Finding the pressure at which MgZn2O3 (P3m1) reaches a set mean nearest-neighbour distance

For MgZn2O3 (P3m1), the pressure is sought that brings the mean nearest-neighbour distance to 1.95 Å, within 0.01 Å, using rigid-ion Morse calculations in LAMMPS. Calculations are available only at 0, 4, 8, 12 and 16 GPa.

A first calculation at 0 GPa returns 1.97 Å. The value so far is too high. Since pressure usually brings the atoms closer together, the next run uses 8 GPa, which gives 1.93 Å. Drawing a straight line through the last two points puts the target near 4.0 GPa. At 4 GPa, the nearest available setting, the value is 1.95 Å. This matches the target within the tolerance. The search ends here, after three runs.